**TaS2 (R-3m): setting the lattice parameter a by pressure**

The question is which pressure brings the lattice parameter a of TaS2 (R-3m) to 3.28 Å, within 0.01 Å. Calculations with rev-vdW-DF2 in Quantum ESPRESSO 7.5 answer it. The set of possible settings is limited to 0, 2, 4 and 6 GPa.

First setting: 0 GPa. Result: 3.35 Å. So far the result is too high. Since pressure usually shortens the lattice parameters, the next setting is 4 GPa. It gave 3.30 Å.

A straight line through the last two runs reaches the target near 5.6 GPa. The nearest available setting is 6 GPa. It gives 3.28 Å. The value falls inside the tolerance. The search took three runs in all.